We searched for the pressure that gave Al4C3 (R-3m) a volume per atom of 10.55 Å³, within 0.04 Å³. The calculations used r2SCAN in VASP. Runs were possible only at 0, 4, 8, 12 and 16 GPa.

At 0 GPa, the first run gave 11.43 Å³.

We had a value that was too high. The physics was clear: pressure lowers the volume per atom. So 8 GPa came next. Its result was 10.95 Å³.

Fitting a straight line to the last two points gave about 14.7 GPa. At 16 GPa, the nearest available setting, the value was 10.55 Å³.

This lay within the tolerance of the target, so we stopped.